Task: find the pressure at which the minimum direct gap of Y4SiO8 (C2/m) reaches 3.513 eV, within 0.007 eV. Calculations with PBEsol in SIESTA answer this. All crystals were relaxed with r2SCAN first. The available settings are 0, 1.5, 3 and 6 GPa, and nothing in between can be run.

At 0 GPa, the first result is 3.473 eV. Run one took an extreme setting and fell short. Settings on one side are all that is left. Trying 3 GPa gives 3.545 eV.

A straight line through the last two runs reaches the target near 1.7 GPa. The nearest available setting is 1.5 GPa, which gives 3.510 eV. This lies within the tolerance. Done in three runs.